Debye temperature of ZnO (wurtzite) as a function of share of Zn replaced by Cd

Exercise: at which share of Zn replaced by Cd does the Debye temperature of ZnO (wurtzite) reach 291.3 K, within 10.0 K? We answer this with r2SCAN calculations in the unnamed code. Consider only 0, 33.3, 50, 83.3 and 100 %, since runs at any other setting are not possible here.

The run at 33.3 % returns 322.9 K. The result exceeds the target. With only one run the direction is unknown, so we calculate at 0 % as well and obtain 399.4 K. A straight line through the last two runs reaches the target at about 47 %. The nearest available setting is 50 %, which gives 288.7 K. This meets the target of 291.3 K within the tolerance. The search ends after three runs.